**Which biaxial strain in the (001) plane gives GaInAs2 (P-4m2) the right mean nearest-neighbour distance**

At which biaxial strain in the (001) plane does GaInAs2 (P-4m2) reach a mean nearest-neighbour distance of 2.566 Å, within 0.001 Å? We answer that by running PET-OMat-S calculations in UPET. We can only run it at -1, -0.5, 0, +0.5 and +1 %, so those are the settings to pick from.

The first run, at 0 %, gives 2.557 Å. So far the result is too low. The physics helps here: stretching a crystal usually moves its atoms apart. Following that, we pick +0.5 %, which comes out at 2.562 Å. A straight line through the last two runs hits the target at about +0.90 %. The nearest setting we can use is +1 %, which gives 2.566 Å. So we're within the tolerance, and that ends the search.

The table below lists every run described so far, in the order it was made.

```
strain (%)  mean nearest-neighbour distance (Å)
0                                         2.557
0.5                                       2.562
1                                         2.566
```